Finding a target density among crystals of two elements

The question was which of 12 crystals of two elements comes to a density of 2.8 g/cm³, within 0.2 g/cm³. I calculated the density one candidate at a time with PBE in VASP 6.6.1.

Below is a table of the candidates with their mean atomic mass, known in advance.

| candidate | structure | mean atomic mass (u) |
|---|---|---|
| In4Sb | Cmmm | 116.2 |
| Sr2P | P4/nmm | 68.7 |
| NaCl | P6/mmm | 29.2 |
| Zr3H | Pm-3n | 68.7 |
| Ga3P | P3m1 | 60.0 |
| B2Te | Cmmm | 49.7 |
| K2Au | CdI2 type | 91.7 |
| MoH3 | Im-3m | 24.7 |
| B3P | C2 | 15.9 |
| Sn3Te | I4/mmm | 120.9 |
| Cu4Re3 | Pm-3m | 116.1 |
| CuO2 | P6/mmm | 31.8 |

The choice was guided by earlier results for crystals of two elements, where those with a higher mean atomic mass mostly also have a higher density.

To begin with I took B2Te, which gave 4.8 g/cm³. To bring the value down, the next candidate needed a lower mean atomic mass, so I took MoH3 (24.7 u), which gave 6.6 g/cm³. The result for MoH3 moved away from the target, against the rule of thumb, so the mean atomic mass is clearly not all that counts. I carried on with the search from there. Being too high, the result pointed to a crystal with a lower mean atomic mass. That was B3P, at 15.9 u, with a result of 2.9 g/cm³. That matches 2.8 g/cm³, so this crystal is the one the search was after.